**In4SbAs2P (Amm2): strain along [010] under uniaxial stress required for a target mean nearest-neighbour distance**

The question is at which strain along [010] under uniaxial stress the mean nearest-neighbour distance of In4SbAs2P (Amm2) reaches 2.6590 Å, within 0.0008 Å. Calculations with PBE in GPAW answer it. Calculations are available only at -1.6, -0.8, 0, +0.8 and +1.6 %.

The initial run at 0 % yields 2.6498 Å. The value so far is too low. Since stretching a crystal usually moves its atoms apart, the next setting is +1.6 %, which gives 2.6585 Å. With this value inside the tolerance, no further runs are needed.